# Identifying a crystal with a specified minimum direct gap among crystals with the wurtzite structure

This section searches 12 crystals with the wurtzite structure for a minimum direct gap of 1.187 eV, with a tolerance of 0.100 eV. The minimum direct gap of each candidate is computed in turn with FLEUR MaX-R8.1 at the PBEsol level. The calculations used crystal structures relaxed with r2SCAN. For all candidates the mean atomic mass is known in advance. The values are:

```
candidate  mean atomic mass (u)
CdS                       72.23
MgSe                      51.64
CdTe                     120.00
ZnTe                      96.49
MgS                       28.18
ZnO                       40.69
AlN                       20.49
BP                        20.89
ZnS                       48.72
InP                       72.90
MgO                       20.15
AlAs                      50.95
```

Earlier results for crystals with the wurtzite structure show that those with a higher mean atomic mass mostly have a smaller minimum direct gap. This was used to guide the choice.

The search begins with BP, which gives 2.696 eV. Since the value is too high, the next candidate should have a higher mean atomic mass. MgSe (51.64 u) is chosen and gives 2.535 eV. Because the result is too high, ZnTe is calculated next, as its mean atomic mass of 96.49 u is higher. It gives 1.155 eV. Since the result agrees with 1.187 eV, this crystal is the one that was looked for.